The task is to find the biaxial strain in the (010) plane that gives HfNiIr2Si4 (Pm) a strain normal to the plane of 1.52 %, to within 0.20 %. The strain normal to the plane is calculated with PET-MAD-S 1.6 in UPET. Only the settings -1.6, -0.8, +0.8 and +1.6 % can be computed.

Starting at +1.6 %, we obtain −1.49 %. At this stage the value is too low. Because a crystal that is stretched in a plane usually gets thinner across it, the search moves to −0.8 %. The result is 0.73 %. By a linear estimate, the target lies at about −1.65 %. The closest setting we can use is −1.6 %, which gives 1.53 %. This value is close enough to the target of 1.52 %. No further run is needed.